# Finding a crystal with a chosen band gap among crystals that contain hydrogen

We have 10 crystals that contain hydrogen and want the one whose band gap is 3.4 eV, give or take 0.1 eV. Each candidate is calculated separately with PBE in the unnamed code. Earlier calculations give the following formation energies for the candidates:

```
candidate          formation energy (eV/atom)
LiV2HO6 (R3)                            −1.89
TiH2 (fluorite)                         −0.49
LiTa2HO6 (R3)                           −2.29
LiAgH2 (Pmn2_1)                         −0.13
Y5Si3H (P6_3/mcm)                       −0.74
V2H (C2/m)                              −0.15
LiNbSbHO6 (R3)                          −1.69
K2Na2H4SeS3 (Cm)                        −0.69
BaHfH6 (R-3m)                           −0.18
RbNaH2O2 (Pm)                           −1.26
```

For crystals that contain hydrogen, previous results suggest that the formation energy and the band gap tend to move in opposite directions. So a candidate with a higher formation energy is likely to have a smaller band gap. Starting with V2H, the result is 0.0 eV. To bring the value up, the next candidate needs a lower formation energy. That is LiTa2HO6, with −2.29 eV/atom, which gives 3.4 eV. So this crystal is the one, found after two runs.